Goal: a minimum direct gap of 1.979 eV for AlPb2BiO6 (Fm-3m), within 0.040 eV, by varying the pressure. All runs use HSE06@PBE in GPAW. All calculations use structures relaxed earlier with r2SCAN. Only the settings 0, 4, 8 and 12 GPa are available for runs.

At 8 GPa, the first calculation gives 2.219 eV. This is too high, and one run does not show which way to go, so a second run is made at 0 GPa. It gives 1.726 eV. The last two runs give a linear estimate of about 4.1 GPa, so the next run is at 4 GPa, the nearest available setting. It gives 1.985 eV. With this result inside the tolerance, the search for 1.979 eV is complete.